The question is at which pressure the mean nearest-neighbour distance of TaNb4N5 (R-3m) reaches 2.205 Å, within 0.001 Å. We answer it with MACE-MPA-0 calculations in MACE. Runs exist for 0, 1.5, 3, 4.5 and 6 GPa. Those are the only settings we can pick from.

Starting at 0 GPa, the result is 2.208 Å.

The current value is too high. It is known that pressure usually brings the atoms closer together. Following that, the next setting is 1.5 GPa, with a result of 2.205 Å.

This result is within the tolerance, which ends the search.